On the band gap of crystals of space group Pm-3m and the search for a target value

To identify which of 13 crystals of space group Pm-3m has a band gap of 4.47 eV within 0.40 eV, we compute the band gap of individual candidates sequentially with mBJ in VASP 6.6.1. Prior to these calculations, all structures had been relaxed using PBEsol.

The candidates and their known mean atomic mass are listed as follows.

| candidate | mean atomic mass (u) |
|---|---|
| Sn3PbTe4 | 134.22 |
| CsNa3F4 | 34.73 |
| Pb4TeSe3 | 149.16 |
| GaAl3N4 | 25.84 |
| Ca4Te3Se | 77.76 |
| Pb4Te3S | 155.46 |
| Na8Se3S | 37.74 |
| Sr4Te3Se | 101.53 |
| Mg8Ge3Sn | 44.25 |
| Sn3PbSe4 | 109.90 |
| Ba4Te3Se | 126.39 |
| Sn3PbS4 | 86.45 |
| Na3LiF4 | 18.99 |

The choice of the next candidate is informed by earlier results for crystals of space group Pm-3m, in which the band gap tends to be smaller where the mean atomic mass is higher.

We begin with Sn3PbTe4, for which the band gap comes out as 0.15 eV. With the result too low, Ca4Te3Se is selected for its lower mean atomic mass (77.76 u). Its calculated value is 2.15 eV. The value lies below the target. The next candidate, Mg8Ge3Sn, has a lower mean atomic mass of 44.25 u and gives 0.26 eV. Contrary to the rule of thumb, Mg8Ge3Sn moved the result away from the target. Evidently the mean atomic mass does not account for everything, and the search goes on. With the result too low, Na3LiF4 is selected for its lower mean atomic mass (18.99 u). Its calculated value is 10.97 eV. From a straight line through the last two results, a mean atomic mass of about 34.32 u is expected to meet the target. The remaining candidate nearest to this is CsNa3F4, at 34.73 u, giving 8.83 eV. With the result too high, Na8Se3S is selected for its higher mean atomic mass (37.74 u). Its calculated value is 4.35 eV. Accordingly, this is the crystal in question, and the search ends here.